Which of these 10 crystals of space group P3m1 comes to a mean nearest-neighbour distance of 2.683 Å within 0.030 Å? Candidates are taken one at a time, with PBE calculations in VASP 6.6.1.

The mean atomic mass of every candidate is already known and is listed below.

| candidate | mean atomic mass (u) |
|---|---|
| NiAuSn2 | 123.27 |
| Zn5CdTeS5 | 60.60 |
| ZrNb2V3N6 | 42.83 |
| NiAuSnBi | 145.84 |
| Zn2Cd3CuO6 | 52.29 |
| HgPbTe2 | 165.75 |
| GaIn5As6 | 91.11 |
| SiGe2C3 | 34.90 |
| ZrTa3Nb4N8 | 69.86 |
| Zn4TeSe2S | 72.39 |

As a guide: in earlier results for crystals of space group P3m1, a higher mean atomic mass usually came with a larger mean nearest-neighbour distance.

We begin with NiAuSn2. Its mean nearest-neighbour distance is calculated as 2.649 Å.

That is too low, so a crystal with a higher mean atomic mass is next: NiAuSnBi, whose mean atomic mass is 145.84 u. It gives 2.693 Å.

This crystal is the one sought, and the search ends.